The task is to find which of 17 crystals that contain hafnium has a density of states near the Fermi level of 1.89 states/eV per atom, within 0.05 states/eV per atom. The density of states near the Fermi level is calculated for one candidate at a time with MS2 in VASP.

Values of volume per atom for the candidates, as obtained in earlier calculations, are collected below.

| candidate | volume per atom (Å³) |
|---|---|
| HfO (P-62m) | 12.17 |
| LuHf (WC type) | 24.11 |
| HfCoSi (half-Heusler) | 15.73 |
| ScHf (Cmmm) | 22.68 |
| HfTaVN3 (P3m1) | 10.23 |
| HfPtRuSi2 (I-4m2) | 15.18 |
| Hf4BC3 (Pm-3m) | 12.59 |
| Hf2SeN (Pmm2) | 15.41 |
| ZrHfCN (P4/mmm) | 12.13 |
| HfMoCN (P4/mmm) | 11.02 |
| ZrHf (WC type) | 22.34 |
| HfNbWC3 (P3m1) | 11.15 |
| HfWSi4 (F222) | 14.53 |
| Sr2HfRuO6 (P4/mmm) | 12.95 |
| ZrHf (Cmmm) | 21.92 |
| ScHf2Nb (Pmm2) | 21.09 |
| HfCo2Si2 (I4/mmm) | 12.90 |

Earlier results for crystals that contain hafnium show that those with a larger volume per atom mostly have a higher density of states near the Fermi level. This guides the choice of candidates. ZrHfCN is calculated first. Its density of states near the Fermi level is 0.22 states/eV per atom. With the value too low, the next choice is ScHf, whose volume per atom of 22.68 Å³ is larger. The calculation gives 1.87 states/eV per atom. This lies within the tolerance, which identifies this crystal as the one sought.